This example searches 14 crystals of space group Pmm2 for a minimum optical phonon frequency of 61 cm⁻¹, within 2 cm⁻¹. Using the unnamed code with r2SCAN, we calculate the candidates one by one. The table below lists the bulk modulus of each candidate, taken from earlier calculations.

| candidate | bulk modulus (GPa) |
|---|---|
| AlTlAsP | 66 |
| ZnCdSeS | 63 |
| PtIrWMo | 328 |
| AgIrWMo | 271 |
| Si7Sn | 87 |
| AlGaSbP | 68 |
| AlInAsP | 73 |
| AgIrW2 | 285 |
| TaW2MoC4 | 365 |
| CuIrW2 | 303 |
| GaIn5N6 | 145 |
| Si7C | 109 |
| TaGaCd2As4 | 62 |
| Ca2In2O5 | 96 |

Among crystals of space group Pmm2, earlier results show a general pattern: where the bulk modulus is higher, the minimum optical phonon frequency is mostly higher as well. This helps guide the search.

First we calculate AlTlAsP and obtain 64 cm⁻¹.

This is too high, so a crystal with a lower bulk modulus comes next: TaGaCd2As4, with 62 GPa. It gives 38 cm⁻¹.

Below the target: a higher bulk modulus is needed, and ZnCdSeS, at 63 GPa, gives 62 cm⁻¹.

This crystal therefore meets the target, and the search stops after three runs.